The aim is to find the share of S replaced by Se that brings the effective electron mass of Sb2S3 (single layer) to 0.148 mₑ, within a tolerance of 0.002 mₑ. The calculations are carried out with PBEsol in VASP 6.6.1. It should be recorded that runs were possible at 0, 33.3, 66.7, 83.3 and 100 % and at no other settings.

The series began at 83.3 %, with a result of 0.141 mₑ. The value falls short of the target, and one run alone does not indicate the direction. A second run at 66.7 % gave 0.147 mₑ. The result agrees with the target of 0.148 mₑ within the tolerance, so no further runs are needed. The search took two runs.